### Screening crystals of space group Pmma for a specified formation energy

Calculations with PBEsol in VASP 6.6.1 were used to find, among 15 crystals of space group Pmma, one whose formation energy is -1.7805 eV/atom, within 0.1000 eV/atom. One candidate was calculated at a time. Known values of the mean atomic mass for all candidates are listed below.

| candidate | mean atomic mass (u) |
|---|---|
| TaFePb2O6 | 74.72 |
| LuZrNO2 | 62.44 |
| HfWO5 | 63.19 |
| Al2CoIr | 76.28 |
| TaVO4 | 49.31 |
| MnPtTeSe | 114.15 |
| ZrTiTa2W2 | 144.78 |
| Cs2IBr | 118.16 |
| InAu3O2 | 122.95 |
| PtRe | 190.65 |
| CoNiP2 | 44.89 |
| Nb3V | 82.42 |
| In2AgAu | 133.62 |
| AuP2I | 96.45 |
| AgAu3Sn4 | 146.70 |

Earlier results for crystals of space group Pmma show that those with a higher mean atomic mass mostly have a higher formation energy, and this was used to guide the choice of candidates.

A value of -0.5897 eV/atom was obtained for Al2CoIr, the first candidate. Too high a result was obtained, and the next candidate, TaVO4, was picked for its lower mean atomic mass of 49.31 u. Its result is -2.5137 eV/atom. The last two results, joined by a straight line, reach the target at a mean atomic mass of about 59.59 u. The candidate nearest to this, LuZrNO2 (62.44 u), gave -2.4158 eV/atom. Too low, so the search moved to a higher mean atomic mass, choosing TaFePb2O6 at 74.72 u. It gave -1.8070 eV/atom. With this value the target of -1.7805 eV/atom is reached within the tolerance, and this crystal was taken as the answer after four runs.